**The biaxial strain in the (001) plane at which WSnO5 (Pm) attains a given density**

For WSnO5 (Pm), the aim is a density of 6.533 g/cm³, within 0.010 g/cm³, by adjusting the biaxial strain in the (001) plane. Each run is calculated with PBEsol in VASP. No settings other than -1, -0.5, 0, +0.5 and +1 % were accessible to the calculations.

Starting at 0 %, the result is 6.650 g/cm³.

The value so far is too high. Since stretching a crystal usually lowers its density, the next setting is +0.5 %, which gives 6.590 g/cm³.

By a linear estimate from the last two runs, the target lies at about +0.97 %. The nearest setting, +1 %, yields 6.529 g/cm³.

This falls within the tolerance, which concludes the search.

The table below summarizes every run, arranged in the sequence in which it was performed.

| strain (%) | density (g/cm³) |
|---|---|
| 0 | 6.650 |
| 0.5 | 6.590 |
| 1 | 6.529 |